## Finding a crystal with a given maximum zone-centre phonon frequency without LO shift among crystals of space group P-62m

Which of 10 crystals of space group P-62m has a maximum zone-centre phonon frequency without LO shift of 367 cm⁻¹, within 4 cm⁻¹? The maximum zone-centre phonon frequency without LO shift is calculated for one candidate at a time with MACE-MPA-0 in MACE. Before choosing, we collect what is already known. Earlier calculations provide the bulk modulus for each candidate:

```
candidate	bulk modulus (GPa)
TaPdSi	209.6
ZrPdSi	152.1
Sc6TiTe2	53.4
Zr3Al3NiCu2	120.0
NbPdSi	193.2
Hf3Bi2S3	66.3
Hf3As2S3	87.6
Hf3P2S3	101.7
Hf3Sb2S3	72.8
TaW2N3	462.4
```

To decide which candidate to try, we use what is known about crystals of space group P-62m. Earlier results show that those with a higher bulk modulus mostly have a higher maximum zone-centre phonon frequency without LO shift.

Candidate 1 is Hf3Bi2S3, with a calculated maximum zone-centre phonon frequency without LO shift of 277 cm⁻¹.

This is too low, so the next candidate should have a higher bulk modulus. We take NbPdSi, whose bulk modulus is 193.2 GPa. It gives 337 cm⁻¹.

Linear estimate: a bulk modulus of about 256.6 GPa. Nearest candidate left: TaPdSi, with 209.6 GPa. Result: 368 cm⁻¹.

This matches the target of 367 cm⁻¹ within the tolerance, so this crystal is the one we are looking for.